Of 11 crystals that contain tellurium, the one whose minimum direct gap equals 0.85 eV to within 0.03 eV is to be identified. Calculations are done singly, with r2SCAN+D4 using the unnamed code. The table below lists the mean nearest-neighbour distance of the candidates, taken from previous calculations.

| candidate | mean nearest-neighbour distance (Å) |
|---|---|
| CsTe2O6 (R-3m) | 2.0710 |
| ZnCdTe2 (P3m1) | 2.7084 |
| LaBiTeO2 (I4mm) | 2.5653 |
| ZnCd5Te4Se2 (P3m1) | 2.7023 |
| Bi2Te3 (R3m) | 3.0998 |
| CdTe (zinc blende) | 2.8273 |
| Bi2Te2S (R-3m) | 3.0191 |
| Bi2Te2Se (R-3m) | 3.0546 |
| CdTe (wurtzite) | 2.8272 |
| As2Te3 (C2/m) | 2.7022 |
| HgTe (P3_221) | 2.7191 |

Previous results for crystals that contain tellurium point to an opposing tendency, namely that a larger mean nearest-neighbour distance mostly accompanies a smaller minimum direct gap. This informs the choice.

The first calculation, for CdTe (zinc blende), yielded 1.21 eV. Too high. Following the rule of thumb, Bi2Te3 was chosen next for its larger mean nearest-neighbour distance of 3.0998 Å, and it gave 0.62 eV. A linear estimate from the last two results placed the target at a mean nearest-neighbour distance of about 2.9936 Å. The nearest candidate left was Bi2Te2S (3.0191 Å), which gave 0.65 eV. The search ends here without a match. On the results so far and the rule that guided the search, the wanted crystal should have a mean nearest-neighbour distance between 2.8273 Å and 3.0191 Å, yet none of the untried candidates falls in that range. The closest result was that of Bi2Te2S, at 0.65 eV.